Tuning the Fermi velocity of TiGa3 (I4/mmm) by biaxial strain in the (100) plane

At which biaxial strain in the (100) plane does the Fermi velocity of TiGa3 (I4/mmm) reach 5.49 ×10⁵ m/s, within 0.01 ×10⁵ m/s? Calculations with PBEsol in GPAW answer this. The available settings are limited to -0.8, 0, +0.8 and +1.6 %.

At 0 %, the first result is 5.55 ×10⁵ m/s. Since the value is too high and its trend unknown, the next run goes to +0.8 % and gives 5.62 ×10⁵ m/s. By a straight line through the two latest values, the target lies at about -0.69 %. At -0.8 %, the nearest setting, the result is 5.49 ×10⁵ m/s. This meets the target of 5.49 ×10⁵ m/s within the tolerance, and the search stops after three runs.